# Adjustment of strain along [001] under uniaxial stress to reach the required mean nearest-neighbour distance of HfO2 (P4_2/nmc)

At which strain along [001] under uniaxial stress does the mean nearest-neighbour distance of HfO2 (P4_2/nmc) come to 2.0520 Å, within 0.0009 Å? Calculations with PBEsol in VASP answer this. The accessible settings are limited to 0, +1.5, +3 and +4.5 %.

A first calculation at 0 % returns 2.0573 Å. The extreme setting used first gave a value above the target, so the search continues on one side only, with +3 %. The result is 2.0456 Å. The last two runs, joined by a straight line, give an estimate of about +1.4 %. The next run is at +1.5 %, the nearest setting available, and gives 2.0515 Å. The result meets the target of 2.0520 Å within tolerance. The search ends after three runs.